The target is a density of 4.93 g/cm³ for GaBO3 (R-3c), with a tolerance of 0.01 g/cm³. The strain along [0001] under uniaxial stress is varied, and each setting is calculated with PBEsol in VASP. Only the values -1.6, -0.8, 0, +0.8 and +1.6 % can be sampled in the calculations.

We start at +1.6 %. The result is 4.90 g/cm³. The value is too low at this point. We moved to +0.8 %, since stretching a crystal usually lowers its density. The new value is 4.93 g/cm³. This value is close enough to the target. The search is complete after two runs.